The biaxial strain in the (010) plane is sought at which the mean nearest-neighbour distance of Hf2Mo2CN (Cmmm) comes to 2.1665 Å (tolerance 0.0020 Å). Method: MACE-MPA-0 in MACE. Runs are possible only at 0, +1, +2 and +3 %.

The run at 0 % comes out at 2.1532 Å.

Because stretching a crystal usually moves its atoms apart, a value that is too low calls for +1 %. Result: 2.1662 Å.

The result is close enough to 2.1665 Å, so the search is complete after two runs.